The aim here is to find, among 13 point defects in crystals that contain lead, one with a defect formation energy of 1.640 eV to within 0.200 eV. Each candidate is calculated in turn using PBE in CP2K.

The table below summarizes what earlier calculations give for the outward shift of the neighbours of each candidate.

| candidate | crystal structure | defect | mean outward shift of neighbours (Å) |
|---|---|---|---|
| YPbPSe | P4/mmm | P-on-Se antisite, cell of 32 atoms | -0.11 |
| Pb2SeS | P4/nmm | Pb-on-Se antisite, cell of 32 atoms | 0.06 |
| LaAl2Pb2 | P-3m1 | Al-on-Pb antisite, cell of 30 atoms | -0.29 |
| ZrTi2Pb3O9 | Pmm2 | Pb vacancy (site 2 of 2), cell of 29 atoms | 0.16 |
| PbTiO3 | P4mm | O vacancy (1-fold site), cell of 29 atoms | 0.10 |
| ZrTiPb2O6 | Imm2 | Zr-on-Ti antisite, cell of 40 atoms | 0.08 |
| Ti2SnPb3O9 | Pm | Pb vacancy (site 3 of 3), cell of 29 atoms | 0.22 |
| Pb4TeSeS2 | R3m | S vacancy (site 2 of 2), −2% biaxial strain in the (0001) plane, cell of 31 atoms | -0.05 |
| BaZr2PbO6 | Amm2 | O vacancy (3-fold site), cell of 29 atoms | 0.00 |
| WMoPb2O8 | I-4 | Pb vacancy (site 2 of 2), cell of 23 atoms | 0.25 |
| Ge11Pb | P3m1 | Ge vacancy (site 3 of 11), cell of 47 atoms | -0.62 |
| Pb4TeSe3 | R-3m | Se-on-Te antisite, cell of 32 atoms | -0.09 |
| Si4Ge6SnPb | Pm | Ge vacancy (site 6 of 6), cell of 23 atoms | -0.29 |

The choice is guided by earlier results for point defects in crystals that contain lead: those whose outward shift of the neighbours is larger mostly have a defect formation energy that is higher.

1. We begin with the Se-on-Te antisite in Pb4TeSe3, whose defect formation energy comes out as -0.277 eV.
2. With the result below the target, we try the O vacancy in PbTiO3, whose outward shift of the neighbours of 0.10 Å is larger. Its result is 5.046 eV.
3. A straight line through the last two results puts the target at an outward shift of the neighbours of about -0.02 Å. Of the remaining candidates, the O vacancy in BaZr2PbO6 (0.00 Å) comes closest, and it gives 4.965 eV.
4. With the result above the target, we try the S vacancy in Pb4TeSeS2, whose outward shift of the neighbours of -0.05 Å is smaller. Its result is 2.153 eV.

Taken together, the results and the rule behind the search suggest that the wanted crystal has an outward shift of the neighbours somewhere between -0.09 Å and -0.05 Å. Among the candidates not yet tried, there is none in that range, and so the search closes without a match. Of everything computed, the S vacancy in Pb4TeSeS2's 2.153 eV came nearest.